Setting biaxial strain in the (010) plane to obtain a target band gap for Y2SiGeO7 (Cm)

This search looked for the biaxial strain in the (010) plane that brought the band gap of Y2SiGeO7 (Cm) to 4.37 eV, with a tolerance of 0.01 eV, using PBE in VASP 6.6.1. The set of settings at which runs could be made was restricted to -1.5, -0.75, 0, +0.75 and +1.5 %.

The first run, at 0 %, gave 4.40 eV. The result was too high. With only one point, the direction was unknown, so +0.75 % was tried next, and it gave 4.37 eV. With the result within the tolerance around the target of 4.37 eV, the search was complete after two runs.